**Matching a target volume per atom within crystals that contain titanium**

Problem: from 12 crystals that contain titanium, find a crystal with a volume per atom of 13.5 Å³ (tolerance 0.2 Å³). The volume per atom is computed with r2SCAN in the unnamed code for one candidate at a time.

Known mean atomic masses of the candidates:

| candidate | mean atomic mass (u) |
|---|---|
| ZrTiGe (R3m) | 71 |
| Ti2TaWSi4 (Pmm2) | 72 |
| ZrTiPb2O6 (I4mm) | 65 |
| TiN (P6_3/mmc) | 31 |
| TiOs (CsCl type) | 119 |
| TiNiGe (P-62m) | 60 |
| Ca2TiNbO6 (P4/mmm) | 32 |
| La2TiInO6 (R-3) | 54 |
| SrTiO3 (P4mm) | 37 |
| Ti3C2 (P-3m1) | 34 |
| TiSi3O8 (C2/m) | 22 |
| BaTi2PbO6 (Imm2) | 54 |

Among crystals that contain titanium, earlier results show a common trend: the higher the mean atomic mass, the larger the volume per atom, in most cases. This trend directs the search.

1. The calculation for La2TiInO6, the first candidate, gives a volume per atom of 13.2 Å³.
2. The result is below the target. The next candidate should have a higher mean atomic mass, and TiNiGe (mean atomic mass 60 u) gives 13.7 Å³.

This crystal is the one sought, and the search ends.